Of 9 films that contain oxygen, we looked for one with an electron affinity of 4.9 eV to within 0.1 eV, calculating the electron affinity with vdW-DF2 in SIESTA for one candidate at a time. Structural relaxation had been done separately, with PBEsol.

Earlier calculations had given the band gap for every candidate, as listed below.

| candidate | crystal structure | film | band gap (eV) |
|---|---|---|---|
| Pb2O3(010) | Cmcm | 5.5 Å | 1.6 |
| Mg5ZnO6(100) | C2/m | 12.7 Å | 3.5 |
| Sc2O3(0001) | R-3c | 9.4 Å | 4.1 |
| Ga2O3(100) | C2/m | 11.9 Å | 2.1 |
| LuVO4(001) | I4_1/a | 8.2 Å | 2.6 |
| KIO3(010) | P2_1/m | 9.6 Å | 3.3 |
| Mg2SiGeO6(100) | – | 10 Å, Ge at the surface | 2.6 |
| ZrHfO4(001) | P2_1/c | 5.4 Å | 3.4 |
| ZnCd2HgO4(11-20) | P3m1 | 6.9 Å | 0.8 |

In earlier results for films that contain oxygen, the electron affinity was mostly smaller when the band gap was larger. The candidates were chosen with this in mind.

First, KIO3(010) was calculated and gave 3.2 eV.

This was too low, so the next candidate had a smaller band gap: Pb2O3(010), at 1.6 eV. It gave 3.9 eV.

The value fell short of the target, so we moved to a smaller band gap and took ZnCd2HgO4(11-20) (0.8 eV), which gave 5.1 eV.

The search ended without a match. Going by the results so far and the rule that guided the search, the wanted crystal should have had a band gap between 0.8 eV and 1.6 eV, but none of the untried candidates fell in that range. The closest result was that of ZnCd2HgO4(11-20), at 5.1 eV.